### Finding a crystal with a set effective electron mass among crystals of space group Pmm2

We search 10 crystals of space group Pmm2 for an effective electron mass of 0.628 mₑ within 0.020 mₑ, calculating each candidate separately with PBE in VASP. The table below shows the minimum direct gap of each candidate, as found in earlier calculations.

| candidate | minimum direct gap (eV) |
|---|---|
| Ta3VO10 | 1.57 |
| Hf3GeO8 | 1.98 |
| Ge8Te3Se3S2 | 0.53 |
| ZnCdTe2 | 0.73 |
| BaSrTi2O6 | 2.30 |
| MgPbSeS | 0.46 |
| KLuZr2O6 | 3.92 |
| ZrWO5 | 1.88 |
| Zn5CdO6 | 0.36 |
| BaTiH2S2 | 0.67 |

Earlier results for crystals of space group Pmm2 show that those with a larger minimum direct gap mostly have a larger effective electron mass. This guides the choice among the candidates.

The search begins with ZnCdTe2, which gives 0.063 mₑ. That is too low, so the next candidate has a larger minimum direct gap: BaSrTi2O6, at 2.30 eV. It gives 0.631 mₑ. The result falls within the tolerance of the target, so this crystal is the one sought, found after two runs.